## Finding the share of In replaced by Al at which GaIn3O6 (R3) reaches a given band gap

Consider GaIn3O6 (R3). Calculations with PBEsol in GPAW are used to find the share of In replaced by Al at which its band gap equals 2.9 eV, to within 0.2 eV. We start from structures that had already been relaxed with PBE. We are restricted to the settings 0, 33.3, 66.7 and 100 %, and no other runs can be performed.

A first calculation at 33.3 % yields 1.9 eV. The value is below the target. Since one run alone does not show the direction, we try 0 % next and obtain 1.1 eV.

A linear estimate from the last two points puts the target at roughly 75 %, so the next run is at 66.7 %, the nearest setting we can use. It yields 2.8 eV. The result lies within the tolerance, and the search for 2.9 eV is complete after three runs.